### Single layers screened by ionisation energy

This search goes through 10 single layers to find an ionisation energy of 5.446 eV, within 0.050 eV. One candidate is calculated at a time, using PBEsol in Quantum ESPRESSO. The structures come from an earlier relaxation with rev-vdW-DF2. Known values of the band gap, from earlier calculations, are listed for each candidate below.

```json
[
  {"candidate": "BN", "band gap (eV)": 4.64},
  {"candidate": "GeBi2Te4", "band gap (eV)": 0.94},
  {"candidate": "WTe2", "band gap (eV)": 1.12},
  {"candidate": "GeS", "band gap (eV)": 1.56},
  {"candidate": "GeSnSe2", "band gap (eV)": 0.78},
  {"candidate": "PbO", "band gap (eV)": 2.65},
  {"candidate": "PbBr2", "band gap (eV)": 2.76},
  {"candidate": "SnO", "band gap (eV)": 2.96},
  {"candidate": "GeSnSeS", "band gap (eV)": 0.66},
  {"candidate": "GeSnS2", "band gap (eV)": 0.93}
]
```

Earlier results for single layers show that those with a larger band gap mostly have a higher ionisation energy. This guides the choice of the next candidate. GeS is calculated first. The result is 4.991 eV. The result is below the target. A crystal with a larger band gap is next, PbO at 2.65 eV, and it gives 4.654 eV. This is against the rule of thumb: PbO lies further from the target. Other factors besides the band gap matter. The search continues. Since the value is too low, BN is chosen next for its larger band gap, 4.64 eV. It gives 5.900 eV. The value lies above the target, so the next candidate needs a smaller band gap. SnO, with 2.96 eV, gives 5.468 eV. This is the crystal the search was aiming for.